**The pressure at which MgCdTe2 (P3m1) reaches a desired lattice parameter a**

At which pressure does the lattice parameter a of MgCdTe2 (P3m1) reach 4.41 Å, within 0.01 Å? Calculations with SevenNet-l3i5 in SevenNet answer this. We can compute the crystal only at 0, 2, 4 and 8 GPa.

We start at 0 GPa and obtain 4.66 Å.

So far the result is too high, and physics points the way: pressure usually shortens the lattice parameters. The search therefore tries 2 GPa and obtains 4.57 Å.

A linear estimate places the target around 5.6 GPa. We take the nearest setting, 4 GPa, and obtain 4.51 Å.

Drawing a straight line through the two latest points puts the target near 7.3 GPa. At 8 GPa, the nearest setting we can use, the value is 4.41 Å.

The value falls inside the tolerance around the target, which ends the search after four runs.

The table below lists every run described above, in the order we carried them out.

```
pressure (GPa)  a (Å)
0                4.66
2                4.57
4                4.51
8                4.41
```